### Finding the biaxial strain in the (100) plane that gives AlAgS2 (I-42d) a target density

This search looks for the biaxial strain in the (100) plane that brings the density of AlAgS2 (I-42d) to 4.028 g/cm³ within 0.005 g/cm³, using UPET with PET-OMat-S+D3(BJ). You can choose from -2, -1, 0, +1 and +2 %. Other settings cannot be run.

To begin, we calculate at 0 %. The result is 3.971 g/cm³. Running -1 % next gives 3.997 g/cm³. This setting was chosen because the value was too low and stretching a crystal usually lowers its density. A straight line through the last two runs reaches the target at about -2.2 %. The nearest available setting is -2 %, which gives 4.026 g/cm³. This meets the target within the tolerance. The search took three runs in total.